## Finding the biaxial strain in the (001) plane that gives Cd3Ni3Au2 (Pmmm) its wanted mean nearest-neighbour distance

For Cd3Ni3Au2 (Pmmm), we search for the biaxial strain in the (001) plane that brings the mean nearest-neighbour distance to 2.702 Å, within 0.001 Å. Each run uses PET-OMAD-S in UPET 0.3.1. The available runs use -0.8, 0, +0.8 and +1.6 %, and nothing lies in between.

The search begins at 0 %, which gives 2.699 Å. So far the value is too low. We know that stretching a crystal usually moves its atoms apart. This points to +0.8 % as the next setting, and it yields 2.702 Å. This meets the target of 2.702 Å within the tolerance, after two runs in total.